**Search for the biaxial strain in the (11-20) plane that gives Al2PN (P3m1) a target volume per atom**

At which biaxial strain in the (11-20) plane does Al2PN (P3m1) have a volume per atom of 15.657 Å³? A deviation of up to 0.040 Å³ is accepted. The search uses PBE calculations run in VASP. Only the settings -2, -1, 0, +1 and +2 % are available for runs.

A first run at 0 % gives 15.248 Å³. The current value is too low. It is known that stretching a crystal usually gives it more volume. The next setting is chosen on that basis. The run uses +1 %. It gives 15.428 Å³. The last two results define a straight line. It meets the target near +2.3 %. The next run is at +2 %, the nearest available setting, and gives 15.632 Å³. This lies within the tolerance. The search ends after three runs.